Goal: a minimum direct gap of 0.729 eV for Ga5InSe4S2 (Cm), within 0.010 eV, by varying the biaxial strain in the (100) plane. All runs use PBE+D3 in SIESTA. Crystal structures come from a prior relaxation with PBE+D3(BJ). Only the settings 0, +1.2, +2.4 and +3.6 % are available for runs.

Starting at 0 %, the result is 0.911 eV. The value from the first run, made at an end of the range, is too high. The settings left all lie on one side. The next run uses +1.2 % and yields 0.823 eV. A straight line through the last two runs reaches the target at about +2.5 %. The nearest available setting, +2.4 %, gives 0.734 eV. The tolerance is met, which completes the search after three runs.